Using rSCAN in VASP, I calculate the band gap of one candidate at a time until one of 13 single layers reaches 3.421 eV, within 0.090 eV. The table shows the mean nearest-neighbour distance of the candidates, taken from earlier calculations.

```json
[
  {"candidate": "Cd2AsI", "mean nearest-neighbour distance (Å)": 2.679},
  {"candidate": "InBiTe2Se", "mean nearest-neighbour distance (Å)": 2.964},
  {"candidate": "AlSb", "mean nearest-neighbour distance (Å)": 2.553},
  {"candidate": "Al3BN4", "mean nearest-neighbour distance (Å)": 1.614},
  {"candidate": "CuBr", "mean nearest-neighbour distance (Å)": 2.501},
  {"candidate": "CdBiSbTe4", "mean nearest-neighbour distance (Å)": 3.031},
  {"candidate": "MoSe2", "mean nearest-neighbour distance (Å)": 2.530},
  {"candidate": "SnPbBr4", "mean nearest-neighbour distance (Å)": 3.009},
  {"candidate": "AlP", "mean nearest-neighbour distance (Å)": 2.258},
  {"candidate": "GeBi2Te3Se", "mean nearest-neighbour distance (Å)": 2.989},
  {"candidate": "CuI", "mean nearest-neighbour distance (Å)": 2.649},
  {"candidate": "CuCl", "mean nearest-neighbour distance (Å)": 2.378},
  {"candidate": "InTe", "mean nearest-neighbour distance (Å)": 2.826}
]
```

Within single layers, the earlier data show that a larger mean nearest-neighbour distance usually means a smaller band gap. This guides which crystal I look at next.

My first calculation is for AlSb, and it gives 1.210 eV. That is too low, so I turn to a crystal with a smaller mean nearest-neighbour distance: Al3BN4, whose mean nearest-neighbour distance is 1.614 Å. It gives 3.468 eV. This candidate is the one I wanted, found after two runs.